The aim was to find the strain along [0001] under uniaxial stress at which WMoN2 (P-3m1) attained a Fermi velocity of 7.53 ×10⁵ m/s within 0.01 ×10⁵ m/s. Calculations were performed with rSCAN in VASP. The geometries were taken from an earlier relaxation with PBEsol. Only the settings -1, -0.5, 0, +0.5 and +1 % were available for the calculations.

We started at 0 % and obtained 7.62 ×10⁵ m/s. The value so far was too high, so a second calculation was performed at +0.5 % to determine the direction. This gave 7.58 ×10⁵ m/s. A linear estimate based on the last two runs gave about +1.12 %, and the next calculation was made at the nearest setting, +1 %. It gave 7.53 ×10⁵ m/s. This met the target of 7.53 ×10⁵ m/s within the tolerance, completing the search after three runs.